The aim was to find the biaxial strain in the (10-10) plane that brings the mean nearest-neighbour distance of ReMoO6 (P6/mmm) to 1.897 Å, within a tolerance of 0.001 Å, on the basis of PBEsol calculations carried out in VASP 6.6.1. Runs can be carried out only at 0, +1, +2 and +3 %, with no intermediate settings.

We began at 0 %, which yields 1.883 Å. With the current value too low, the choice of the next setting follows from the fact that stretching a crystal usually moves its atoms apart. Accordingly, +2 % is calculated next and yields 1.897 Å. The value is within the tolerance, which ends the search.